Calculations with PBE in VASP 6.6.1 are run on one candidate at a time to find which of 9 crystals that contain nickel has a volume per atom of 12.5 Å³, within 0.3 Å³. The following table lists the candidates together with their mean atomic masses, which were available beforehand.

\begin{tabular}{lrr}
\hline
candidate & structure & mean atomic mass (u) \\
\hline
In4Ni & Ccce & 103.6 \\
MnNiF4 & Cmmm & 31.6 \\
NbNiWMo & F-43m & 107.8 \\
FeNi2Pt & R-3m & 92.1 \\
NiReP & P-62m & 92.0 \\
ErAl4Ni & Cmcm & 55.6 \\
Fe12Ni11C6 & Fm-3m & 47.9 \\
AlNiCu & half-Heusler & 49.7 \\
Al2NiB6 & R-3m & 19.7 \\
\hline
\end{tabular}

In earlier results for crystals that contain nickel, a larger volume per atom mostly appears together with a higher mean atomic mass, and the search used this relation to decide which candidates to calculate.

The first candidate is AlNiCu, which gives 14.5 Å³.

That result is too high, so the next candidate is a crystal with a lower mean atomic mass: MnNiF4, whose mean atomic mass is 31.6 u. It gives 12.4 Å³.

With this the search ended, since this crystal meets the target of 12.5 Å³, after two runs in total.